The target is an electron affinity of 3.88 eV for MoSe2 (P6_3/mmc), within 0.01 eV. The setting to vary is the number of layers. Each run uses vdW-DF-C09 in SIESTA. Before these calculations, the structures were relaxed with PBE+D3(BJ). Runs are possible only at 1, 2, 3 and 4 layers.

The calculation at 4 layers comes first. It gives 4.15 eV. The first value was too high, and it came from an end setting. Only one direction is open. The next run uses 3 layers and gives 4.10 eV. Right direction, not far enough. We continue to 1 layer and get 3.88 eV. This is within the tolerance of the target value. We stop here after three runs.